Calculations with PBEsol in Quantum ESPRESSO are used to locate the share of Sc replaced by Al at which the lattice parameter a of Sc3GaO6 (R3) equals 5.1199 Å to within 0.0200 Å. Runs are available only at 0, 33.3, 66.7 and 100 %.

We begin at 100 % and obtain 4.8351 Å. The starting run, at the edge of the range, returned a value below the target. This leaves settings on a single side. The run with 66.7 % follows and yields 4.9774 Å. The last two results, joined by a straight line, point to about 33 %. We run the nearest available setting, 33.3 %, and obtain 5.1172 Å. This is within the tolerance, and the search ends.

The table below lists all runs described above in the order in which they were made.

| share replaced (%) | a (Å) |
|---|---|
| 100 | 4.8351 |
| 66.7 | 4.9774 |
| 33.3 | 5.1172 |